This search looks for the thickness of a film with (111) faces that gives Pd (fcc) a density of states near the Fermi level of 2.160 states/eV per atom, with a tolerance of 0.002 states/eV per atom. All runs use r2SCAN in GPAW. All calculations use crystal structures relaxed previously with PBE. The available settings are limited to 4.6, 9.1, 13.7 and 18.2 Å.

The run at 13.7 Å comes first and gives 2.153 states/eV per atom.

This is too low, and one run does not show which way to go. A second run at 9.1 Å gives 2.159 states/eV per atom. After two runs, the setting 9.1 Å gives 2.159 states/eV per atom, which meets the target of 2.160 states/eV per atom.